We want to know at what share of Si replaced by Sn the band gap of Si2GeN4 (Pm) comes to 3.3 eV, give or take 0.2 eV. To find out, we run GLLB-SC in GPAW 26.7.0. All structures used here were first relaxed with PBEsol. The settings we are able to run are 0, 25, 50, 75 and 100 %, and no others.

We start at 0 % and get 5.7 eV.

The first run used the setting at one end of the range, and its result was already too high. That leaves only the settings on one side, so the next run uses 50 %, which gives 3.2 eV. The result lies within the tolerance, which completes the search.